This search looks for the strain along [11-20] under uniaxial stress at which Rh (hcp) reaches a Fermi velocity of 3.647 ×10⁵ m/s, within 0.008 ×10⁵ m/s. I ran the calculations with PBEsol in GPAW. The geometries come from a prior relaxation with PBE. The available settings are limited to 0, +0.8, +1.6 and +2.4 %, and I have no runs at any other value.

The first run, at 0 %, gave 3.695 ×10⁵ m/s.

I started at the end of the available range and got a value that was too high. That leaves only the settings on one side, and I continued with +1.6 %, which gave 3.599 ×10⁵ m/s.

A straight line through the last two runs reaches the target at about +0.80 %. The nearest available setting is +0.8 %, which gave 3.651 ×10⁵ m/s.

The result lies within the tolerance of the target, so no further runs are needed.